### Screening crystals that contain oxygen for a set exciton binding energy

Which of 11 crystals that contain oxygen has an exciton binding energy of 1.329 eV, within 0.050 eV? We calculate the exciton binding energy of one candidate at a time with G0W0+BSE in VASP. The atomic positions and cell shapes are relaxed beforehand with HSE06.

Earlier calculations already give the energy of the first bright exciton of each candidate, listed below.

| candidate | structure | first bright exciton (eV) |
|---|---|---|
| SiPbO4 | F-43m | 3.587 |
| GeCO4 | I-4 | 7.545 |
| Li8TiSnO8 | Amm2 | 4.765 |
| TiSiO4 | F-43m | 5.745 |
| ScAgO2 | R-3m | 3.809 |
| LiNbO3 | R3c | 5.189 |
| GeSnO4 | I-4 | 5.217 |
| NaNbO3 | cubic perovskite | 3.723 |
| TiO2 | P6_3/mmc | 5.327 |
| Ta2O5 | C2/c | 4.385 |
| Ti2SnPbO6 | I4mm | 3.574 |

For crystals that contain oxygen, earlier results link the two properties: where the energy of the first bright exciton is higher, the exciton binding energy is mostly larger too. That pattern steers the search.

We begin with TiSiO4, which gives 2.557 eV. That is too high, so we pick a crystal with a lower energy of the first bright exciton: SiPbO4, with 3.587 eV. It gives 1.298 eV. The result meets the target of 1.329 eV, so this crystal is the answer.